Target band gap within a group of crystals of three elements

Target: a band gap of 2.52 eV, within 0.10 eV. Candidates: 15 crystals of three elements. Each is calculated in turn with HSE03 in VASP 6.6.1. Structures were relaxed with LDA before these calculations.

The table lists the mean atomic mass of all candidates, known beforehand.

| candidate | structure | mean atomic mass (u) |
|---|---|---|
| CsBrF | I4/mmm | 77.3 |
| MgZnO2 | Cm | 30.4 |
| ScInN2 | P3m1 | 46.9 |
| Mg4HgO5 | Immm | 37.8 |
| Ga2AsP | P3m1 | 61.3 |
| YNbO4 | P-4m2 | 41.0 |
| PbTiO3 | P4mm | 60.6 |
| MgTiO3 | R-3 | 24.0 |
| MgSiO3 | R-3 | 20.1 |
| Sn2TeSe | P4/mmm | 111.0 |
| KGe3P3 | Pmc2_1 | 50.0 |
| Si2GeN4 | P2_1/m | 26.4 |
| HfTiO4 | P2/c | 48.4 |
| Rb2TeCl6 | Fm-3m | 56.8 |
| GeSeS | Cc | 61.2 |

For crystals of three elements, earlier results indicate that the band gap is mostly smaller where the mean atomic mass is higher. The search uses this to decide which candidate to try.

Si2GeN4 is calculated first. It gives 5.10 eV. The result is above the target. Rb2TeCl6 has a higher mean atomic mass (56.8 u) and is tried next. It gives 2.93 eV. A linear estimate from the last two results gives a mean atomic mass of about 62.5 u. The nearest candidate left is Ga2AsP (61.3 u). Result: 1.39 eV. Too low, so the search moves to a lower mean atomic mass. PbTiO3 has 60.6 u and gives 2.53 eV. This crystal meets the target. Done.